The aim was to find which of 10 point defects in crystals that contain selenium had a maximum gap near the Fermi level of 0.85 eV, within 0.04 eV. The maximum gap near the Fermi level was calculated for one candidate at a time with r2SCAN in GPAW 26.7.0.

For reference, the candidates' distances to the site's neighbours from earlier calculations were as follows.

```
candidate   crystal structure                      defect  mean distance to neighbours (Å)
Zn6SeS5                  P3m1                      20% As                           2.4527
MgScSe2I                I-4m2  Zr-doped, cell of 25 atoms                           2.6030
Zn8Se3S5                 P3m1                    12.5% Cu                           2.3545
Ga2TeSe                     –             12.5% Cd, sheet                           2.7365
Zn4TeSe3                P-43m   S-doped, cell of 32 atoms                           2.3486
ScCuSe2                 I-42d                      25% Cd                           2.6421
GaIn3Se3S                   –             16.7% Pb, sheet                           2.8210
Mg3HgSe2S2               P3m1                      25% As                           2.6235
MgCdHg2Se4               Pmm2  Bi-doped, cell of 32 atoms                           2.8133
Zn3Se2S                  P3m1   P-doped, cell of 24 atoms                           2.3159
```

The search drew on earlier results for point defects in crystals that contain selenium, in which a larger distance to the site's neighbours mostly coincided with a smaller maximum gap near the Fermi level.

1. The first calculation, for Zr-doped MgScSe2I, returned 1.77 eV.
2. Since the value exceeded the target, GaIn3Se3S with 16.7% Pb was chosen for its larger distance to the site's neighbours of 2.8210 Å. Its result was 0.83 eV.

It matched 0.85 eV within the tolerance, which identified it as the crystal looked for. The search took two runs.